## Searching crystals of space group Pnnm for a target volume per atom

The task is to find, among 10 crystals of space group Pnnm, a crystal whose volume per atom is 9.44 Å³ within 0.80 Å³. Calculations with PET-OMat-S+D3(BJ) in UPET treat one candidate after another.

The candidates and their known mean atomic masses are as follows.

```
candidate	mean atomic mass (u)
CaI2	98.0
In4Se3	99.5
GaInCu2O4	47.0
RuSe2	86.3
SrCl2	52.8
RuAs2	83.6
AlH3	7.5
OsSe2	116.1
FeS2	40.0
CaBr2	66.6
```

For crystals of space group Pnnm, previous calculations show a trend: the mean atomic mass and the volume per atom mostly rise together. A higher mean atomic mass therefore suggests a larger volume per atom.

The first candidate is SrCl2, with a volume per atom of 33.10 Å³. The last value is too high. A lower mean atomic mass points to AlH3, at 7.5 u, which gives 9.30 Å³. This crystal is therefore the one sought, and the search ends after two runs.